At which biaxial strain in the (001) plane does AgW3 (P2/m) reach a density of 16.704 g/cm³, within 0.009 g/cm³? We answer this with PBE calculations in VASP. Runs can only be done at -0.5, 0, +0.5 and +1 %.

The first run, at 0 %, gives 16.640 g/cm³. It is known that stretching a crystal usually lowers its density. As the current value is too low, the search moves to -0.5 % and obtains 16.699 g/cm³. The target of 16.704 g/cm³ is thus met within the tolerance after two runs.